The task is to find, among 14 crystals that contain gallium, a crystal whose formation energy is -0.8824 eV/atom, allowing a deviation of 0.0500 eV/atom. We calculate the candidates one after another with r2SCAN in the unnamed code.

The following table gives the mean nearest-neighbour distance for every candidate. These values were obtained in earlier calculations.

| candidate | mean nearest-neighbour distance (Å) |
|---|---|
| Ga3Sb2P (P3m1) | 2.50 |
| YTiGa (P4/nmm) | 2.84 |
| GaInSb2 (R3m) | 2.70 |
| AlGaHgSe4 (I-4) | 2.45 |
| Ti2GaC (R-3m) | 2.29 |
| ScAlGaN3 (C2/c) | 2.07 |
| GaIn2Bi3 (I-4m2) | 2.85 |
| Sc3Al3Ga5BN12 (P31m) | 1.87 |
| Ga2In4Sb5P (P3m1) | 2.67 |
| Ti3GaC2 (P6_3/mmc) | 2.22 |
| MgAlGaO4 (Imma) | 1.94 |
| GaInSbP (P222_1) | 2.53 |
| Ga2AsP (R-3m) | 2.58 |
| Ga6Sb5P (Pmm2) | 2.56 |

To choose among the candidates, we can draw on earlier results for crystals that contain gallium. In these, crystals with a larger mean nearest-neighbour distance mostly have a higher formation energy.

The first candidate is AlGaHgSe4, with a calculated formation energy of -0.7160 eV/atom.

Because this is too high, the next run is for Ti3GaC2, a crystal with a smaller mean nearest-neighbour distance (2.22 Å). It yields -0.9719 eV/atom.

A straight line through the last two results places the target at a mean nearest-neighbour distance of about 2.30 Å. Of the remaining candidates, Ti2GaC comes nearest, with 2.29 Å, and it gives -0.8569 eV/atom.

This crystal meets the target within the tolerance, which concludes the search.